**Biaxial strain in the plane normal to [001] as a control on the volume per atom of Nb (bcc)**

We ask at which biaxial strain in the plane normal to [001] the volume per atom of Nb (bcc) reaches 17.62 Å³, within 0.04 Å³, and answer with PBE calculations in the unnamed plane-wave code. We treat the settings as a discrete list: -3, -2.5, -2, -1.5, -1, -0.5, 0, +0.5, +2, +2.5 and +3 %. A run at any value outside this list is not possible.

We begin at +2 %, which gives 18.46 Å³.

So far the result is too high. We know that stretching a crystal usually gives it more volume. This points us to 0 %, and the run there gives 18.16 Å³.

The last two runs, joined by a straight line, put the target at about -3.60 %. We take -3 % as the nearest setting and find 17.64 Å³.

We are now within the tolerance, so no further run is needed. The search takes three runs in total.